### Strain along a shortest lattice vector under uniaxial stress and the ionisation energy of P (single layer)

Calculations with PBEsol in VASP show at which strain along a shortest lattice vector under uniaxial stress the ionisation energy of P (single layer) comes to 4.96 eV, within 0.01 eV. We can compute results at -0.8, 0, +0.8 and +1.6 %, and at no other setting.

First, a run at 0 %. It gives 4.93 eV. The result falls short of the target. We need a second point to find the direction. At +1.6 % we get 4.87 eV.

The last two runs define a straight line. It meets the target near -0.80 %. The nearest setting we can use is -0.8 %, which gives 4.95 eV. This is close enough to the target of 4.96 eV. The search stops here.